Screening crystals of space group C2 for a target mean nearest-neighbour distance

Question: which of 10 crystals of space group C2 reaches a mean nearest-neighbour distance of 1.7404 Å, to within 0.0400 Å? Candidates are run one after another with SevenNet-0 in SevenNet 0.13.0.

The mean atomic mass is already known for every candidate and is listed below.

| candidate | mean atomic mass (u) |
|---|---|
| ZrHf5O2 | 127 |
| TiNbSi2Ge2 | 57 |
| TiTaSi2Ge2 | 72 |
| Sc2TaNbO8 | 41 |
| Al8Cu3Rh | 42 |
| Si3CO8 | 19 |
| ZrTaSi2Ge2 | 79 |
| TiVSi2Ge2 | 50 |
| K6TaNbSe16 | 74 |
| LuScSi2O7 | 35 |

Earlier results for crystals of space group C2 show that those with a higher mean atomic mass mostly have a larger mean nearest-neighbour distance. This helps decide which candidate to try next. First up is Sc2TaNbO8. Its mean nearest-neighbour distance comes out at 1.9590 Å. That is too high, so next comes a crystal with a lower mean atomic mass: Si3CO8, at 19 u. It gives 1.5291 Å. A linear estimate from the last two results points to a mean atomic mass of about 30 u. The closest remaining candidate is LuScSi2O7, at 35 u, and it gives 1.7353 Å. That matches the target of 1.7404 Å, so the search ends here.